### Locating, among crystals that contain molybdenum, a crystal of given Debye temperature

The question here is which of 11 crystals that contain molybdenum has a Debye temperature of 550.8 K, to within 7.0 K. I calculated the Debye temperature of the candidates one after another with PET-OMat-S, using UPET 0.3.1.

The candidates and their known mean atomic masses are shown in the table below.

```
candidate             mean atomic mass (u)
RhIrWMo (Pmmm)                       143.7
TiRu2Mo (P4/mmm)                      86.5
MgAlMo4 (C2/m)                        72.5
K2TiMoO6 (P4/mmm)                     31.8
AlPtMo6 (Pm-3)                        99.7
TaNbAlMo3 (Cmm2)                      98.1
ZrTi2Mo2N5 (C2/m)                     44.9
Zr2TiMoN2 (Amm2)                      59.0
Mo6SiGe (F4_132)                      84.6
TaNbMoP3 (Amm2)                       77.1
Ti2TaAl12Mo (P4/mmm)                  43.5
```

Among crystals that contain molybdenum, a higher mean atomic mass has in earlier calculations mostly gone together with a lower Debye temperature, and I relied on this to choose the next candidate. I started the search with TaNbMoP3, whose Debye temperature came out as 510.0 K. The value falls short of the target. I therefore chose a candidate with a lower mean atomic mass, namely MgAlMo4 (72.5 u), and obtained 378.8 K. The result for MgAlMo4 moved away from the target, contrary to the rule of thumb, so the mean atomic mass is evidently not all that matters. I continued the search nonetheless. With the result too low, I selected K2TiMoO6, which has a lower mean atomic mass of 31.8 u. It yielded 705.6 K. Drawing a straight line through the two most recent points, I expect the target at a mean atomic mass of roughly 51.1 u. I therefore calculated ZrTi2Mo2N5, whose mean atomic mass of 44.9 u is the closest left, and obtained 546.3 K. With this result inside the tolerance, I identified this crystal as the one sought.